We searched among 14 crystals of four elements for one with a volume per atom of 9.801 Å³, within 0.900 Å³, calculating the volume per atom of one candidate at a time with PBE in VASP.

The table below listed the candidates with their mean atomic mass, which was known before the search began.

| candidate | mean atomic mass (u) |
|---|---|
| Cd8TeSe6S (F-43m) | 96 |
| TmV4Co4Ni4 (I4/mmm) | 65 |
| MgZnSi4O10 (Amm2) | 23 |
| ZnCdBi4S8 (I-4) | 91 |
| Cs3NbAl2Si3 (P-62m) | 70 |
| LaMnNi4Sn (P6_3/mmc) | 78 |
| Ti12AlIn3N4 (Im-3m) | 50 |
| Sr2H2BrCl (P4mm) | 49 |
| Sc2CuSiN4 (P-6m2) | 30 |
| Mg10ZnCdO12 (P-1) | 26 |
| Na2Bi2SO3 (Imm2) | 68 |
| Li2MgSiGe2 (R3m) | 35 |
| Ca2ZnCdO4 (P-42m) | 40 |
| CdPb2Te2Se (P-3m1) | 143 |

Among crystals of four elements, earlier results showed that the volume per atom was mostly larger where the mean atomic mass was higher. The search followed this trend.

The search started with Sr2H2BrCl. Its volume per atom was 21.262 Å³. Being too high, the result led to the choice of Mg10ZnCdO12, a crystal with a lower mean atomic mass of 26 u, which yielded 10.012 Å³. This crystal met the target within the tolerance, and the search ended after two runs.